### Adjustment of the mean nearest-neighbour distance of ZrTi2VC4 (C2/m) by variation of biaxial strain in the (001) plane

This section determines the biaxial strain in the (001) plane required for ZrTi2VC4 (C2/m) to reach a mean nearest-neighbour distance of 2.1086 Å within 0.0020 Å. All runs were performed in Quantum ESPRESSO 7.5 at the PBEsol level. No settings other than -3.6, -2.4, -1.2 and 0 % are accessible in the calculations.

The search was started at -1.2 %, where a value of 2.1245 Å was obtained. It is known that stretching a crystal usually moves its atoms apart. Because the current value is too high, -3.6 % was chosen next, and it yielded 2.0872 Å. From a straight line through the last two points, the target is expected at approximately -2.2 %, so the nearest available setting, -2.4 %, was used next, giving 2.1080 Å. With this result inside the tolerance, the search was concluded after three runs.